This section searches 11 oxygen-doped crystals that contain nitrogen for one with a maximum gap near the Fermi level of 1.96 eV to within 0.10 eV, calculating the maximum gap near the Fermi level of each candidate in turn with PBE in VASP.

For each candidate, the change in volume per atom from earlier calculations is as follows.

\begin{tabular}{lrrr}
\hline
candidate & crystal structure & defect & change in volume (\%) \\
\hline
AlN & wurtzite & O-doped, cell of 36 atoms & 1.0 \\
MgTiN2 & Pnma & O-doped, cell of 32 atoms & 0.0 \\
Mg2SiGeN4 & Pc & O-doped, cell of 32 atoms & 1.3 \\
Y3Sc2Al2N7 & R3m & O-doped, cell of 42 atoms & 0.0 \\
Al3As2N & I-4m2 & O-doped, cell of 30 atoms & -3.6 \\
YScIn2N4 & R-3m & O-doped, cell of 32 atoms & 0.4 \\
Si2GeN4 & Cc & O-doped, cell of 28 atoms & 1.5 \\
Al5InN6 & Cm & O-doped, cell of 36 atoms & 1.1 \\
Ga3AlN4 & Pm & O-doped, cell of 32 atoms & 1.5 \\
GaAl3N4 & Pm & O-doped, cell of 32 atoms & 1.1 \\
Al4PN3 & Pm & O-doped, +1.5\% biaxial strain in the (001) plane, cell of 32 atoms & 0.7 \\
\hline
\end{tabular}

The selection uses a trend seen in earlier results for oxygen-doped crystals that contain nitrogen: a larger change in volume per atom mostly comes with a larger maximum gap near the Fermi level. The first candidate is O-doped MgTiN2. Its maximum gap near the Fermi level comes out as 0.93 eV. Since the result falls short of the target, the search turns to O-doped Si2GeN4, whose change in volume per atom is larger, at 1.5 %. Its result is 2.77 eV. A straight line through the last two results puts the target at a change in volume per atom of about 0.8 %. Of the remaining candidates, O-doped Al4PN3 comes nearest (0.7 %). It gives 0.24 eV. The value is below the target. The next candidate, O-doped Mg2SiGeN4, has a larger change in volume per atom (1.3 %) and gives 2.01 eV. This is within the tolerance of the target, so this crystal is the one sought.